Screening crystals that contain zinc for a given Young's modulus

Among 11 crystals that contain zinc, which reaches a Young's modulus of 46 GPa to within 2 GPa? Calculations with UPET at the PET-MAD-S 1.6 level, one crystal at a time, decide it.

The volume per atom of each candidate is known from earlier calculations and listed below.

<table>
<tr><th>candidate</th><th>volume per atom (Å³)</th></tr>
<tr><td>Zn4Cd8Te4Se5S3 (P1)</td><td>27.752</td></tr>
<tr><td>MgZn2BeS4 (R3m)</td><td>19.021</td></tr>
<tr><td>CsLaZnTe3 (Cmcm)</td><td>39.462</td></tr>
<tr><td>Zn3Cd3Te4Se2 (P3m1)</td><td>29.680</td></tr>
<tr><td>MgZn3Se4 (I-42m)</td><td>23.584</td></tr>
<tr><td>Rb2CaZnF6 (P4/mmm)</td><td>15.786</td></tr>
<tr><td>Zn4CdTeSe4 (R3m)</td><td>24.931</td></tr>
<tr><td>ZnCdTe2 (P3m1)</td><td>31.765</td></tr>
<tr><td>Zn2HgSn3P6 (P-4m2)</td><td>23.581</td></tr>
<tr><td>MgZnCdHgS4 (P3)</td><td>23.369</td></tr>
<tr><td>Zn3CdS4 (P-43m)</td><td>20.927</td></tr>
</table>

Following earlier results for crystals that contain zinc, in which a larger volume per atom mostly came with a lower Young's modulus, the choice is made accordingly.

1. The search begins with Zn2HgSn3P6, at 90 GPa.
2. Since the value is too high, we pick CsLaZnTe3 with its larger volume per atom (39.462 Å³) and obtain 21 GPa.
3. By a straight line through the last two results, the target lies at a volume per atom of about 33.708 Å³. The closest remaining crystal, ZnCdTe2 (31.765 Å³), gives 38 GPa.
4. The last two results, joined by a straight line, suggest a volume per atom of roughly 28.143 Å³. The remaining candidate nearest to it, Zn4Cd8Te4Se5S3 at 27.752 Å³, yields 46 GPa.

That is within tolerance. This crystal is the one looked for, and the search ends.